Target: a defect formation energy of 3.82 eV, within 0.03 eV. Candidates: 11 selenium vacancies. Each is calculated with PBE+D3(BJ) in VASP, one at a time.

Earlier calculations give the maximum shift of a host atom for each candidate. These values are listed below.

\begin{tabular}{lrrr}
\hline
candidate & crystal structure & defect & max. shift of a host atom (Å) \\
\hline
ZrHf3Se8 & P2/m & Se vacancy (site 4 of 4), cell of 23 atoms & 0.061 \\
TaSnSe4 & P-3m1 & Se vacancy (next to 3 Ta), cell of 23 atoms & 0.461 \\
Ta2W2Se3S5 & Cm & Se vacancy (site 3 of 3), cell of 23 atoms & 0.199 \\
ZrSe2 & CdI2 type & Se vacancy, cell of 26 atoms & 0.306 \\
W4Se7S & P3m1 & Se vacancy (site 4 of 7), cell of 35 atoms & 0.088 \\
TaW3Se8 & Pmm2 & Se vacancy (site 4 of 4), cell of 23 atoms & 0.094 \\
WSe2 & P6\_3/mmc & Se vacancy, +0.8\% biaxial strain in the (0001) plane, cell of 23 atoms & 0.096 \\
NbW3Se8 & Pmm2 & Se vacancy (site 1 of 4), cell of 23 atoms & 0.094 \\
W3MoSe4S4 & Pmm2 & Se vacancy (next to 1 Mo and 2 W), cell of 23 atoms & 0.087 \\
W4TeSe7 & Pm & Se vacancy (site 4 of 7), cell of 23 atoms & 0.118 \\
WMo3Se8 & Pmm2 & Se vacancy (site 4 of 4), cell of 23 atoms & 0.083 \\
\hline
\end{tabular}

Among selenium vacancies, earlier results link a larger maximum shift of a host atom to a lower defect formation energy in most cases. We use this to choose. The search begins with the Se vacancy in NbW3Se8. The calculated defect formation energy is 3.40 eV. Too low. Next is the Se vacancy in ZrHf3Se8, whose maximum shift of a host atom is smaller at 0.061 Å. The result is 3.81 eV. This crystal matches the target. No further candidates are needed.